Solving for biaxial strain in its plane: the film height of SnS2 (single layer)

We look for the biaxial strain in its plane that brings the film height of SnS2 (single layer) to 2.85 Å within 0.01 Å, using TPSS in VASP 6.6.1. Only 0, +1, +2 and +4 % are available as settings for the runs.

We start at 0 % and obtain 2.96 Å. We start at the end of the available settings, and the value comes out too high. The remaining settings all lie on one side, so we take +2 % next and find 2.90 Å. Through the last two results, a straight line hits the target near +3.7 %. At +4 %, the nearest setting we can use, we get 2.85 Å. This matches the target 2.85 Å within the tolerance, so no further run is needed. The search uses three runs.